Calculations with r2SCAN, run in VASP 6.6.1, are used to locate the strain along [100] under uniaxial stress at which the minimum direct gap of LaTaO4 (Cmc2_1) comes to 3.800 eV, with a tolerance of 0.030 eV. Calculations are available at -3, -1.5, 0, +1.5 and +3 % and at no other settings.

Starting at 0 % gives a value of 3.935 eV. Too high as it stands, the result leaves open which direction to take, so a second calculation follows at +3 %. It yields 3.720 eV. According to a straight line through the two most recent results, the target lies at about +1.9 %. Since the nearest setting available is +1.5 %, the next run is made there and gives 3.805 eV. Since this falls within the tolerance, the search is complete.